The aim is to find the strain along [100] under uniaxial stress at which the band gap of Pt2Sn2SeS7 (Cm) comes to 0.695 eV, within 0.020 eV, using PBE+D3(BJ) calculations in VASP 6.6.1. The accessible settings are limited to -3, -1.5, 0, +1.5 and +3 %, and no intermediate values can be run.

Starting at -1.5 %, the result is 0.608 eV. A second run at +1.5 % is needed, as the value is too low and one point does not show the direction. It gives 0.784 eV. Next, a linear estimate through the last two runs gives about 0.0 %, so the run is made at 0 %, the nearest available. It gives 0.696 eV. That result lies within the tolerance, so the search stops here after three runs.